## Searching crystals of space group Pm-3m for a given Debye temperature

Problem: find a crystal among 13 crystals of space group Pm-3m with a Debye temperature of 225 K, within 10 K. Method: calculate the Debye temperature with PET-OMat-S in UPET, candidate by candidate. Each candidate's mean atomic mass is already available, as the table shows.

<table>
<tr><th>candidate</th><th>mean atomic mass (u)</th></tr>
<tr><td>Ni3RuSi8</td><td>41.82</td></tr>
<tr><td>CdIr3N</td><td>140.62</td></tr>
<tr><td>Ge4SeS3</td><td>58.21</td></tr>
<tr><td>LiNi3C</td><td>39.01</td></tr>
<tr><td>Sc4As3P</td><td>54.45</td></tr>
<tr><td>CdCu3O4</td><td>45.88</td></tr>
<tr><td>HgPb3Te4</td><td>166.57</td></tr>
<tr><td>ZnFe3C</td><td>48.99</td></tr>
<tr><td>Cd3PbSe4</td><td>107.54</td></tr>
<tr><td>BaB6</td><td>28.88</td></tr>
<tr><td>La3CoBr3</td><td>102.20</td></tr>
<tr><td>Cd4TeS3</td><td>84.18</td></tr>
<tr><td>Fe3SnC</td><td>59.65</td></tr>
</table>

Among crystals of space group Pm-3m, a higher mean atomic mass mostly goes with a lower Debye temperature, according to earlier results. We use this to choose the next candidate. We begin with Cd4TeS3. Its Debye temperature comes out as 257 K. Since the value is too high, we choose La3CoBr3, whose mean atomic mass is higher, at 102.20 u. Its result is 220 K. This crystal meets the target of 225 K within the tolerance, so it is the one we wanted.